# Finding a wanted mean nearest-neighbour distance among crystals of space group Pmmm

In this section I look among 10 crystals of space group Pmmm for one whose mean nearest-neighbour distance is 1.95 Å, to within 0.04 Å. Each candidate was calculated in turn with AM05, using VASP 6.6.1. The candidates and their known mean atomic masses are as follows.

\begin{tabular}{lr}
\hline
candidate & mean atomic mass (u) \\
\hline
Si3GeO8 & 23.7 \\
Ta3Mo5 & 127.8 \\
Ti2TaNbRu4 & 96.7 \\
Hf4SiGeSn2O16 & 54.5 \\
Si2GeSnO8 & 31.3 \\
Ti2NbRu4W & 97.1 \\
AlNiAgPt & 97.2 \\
Ta3W5 & 182.8 \\
TiPtSi2 & 74.8 \\
Ti2NbRu4Mo & 86.1 \\
\hline
\end{tabular}

To choose among the candidates, I rely on a trend seen in earlier results for crystals of space group Pmmm: where the mean atomic mass is higher, the mean nearest-neighbour distance is mostly larger as well.

1. A first calculation, for Ta3Mo5, gives 2.73 Å.
2. As the value is too high, I went on to Si2GeSnO8, whose mean atomic mass of 31.3 u is lower. The calculation gives 1.83 Å.
3. A straight line through the last two results puts the target at a mean atomic mass of about 44.2 u. Of the remaining candidates, Hf4SiGeSn2O16 comes nearest, at 54.5 u, and it gives 1.94 Å.

That matches the target of 1.95 Å, and the search among the crystals is complete.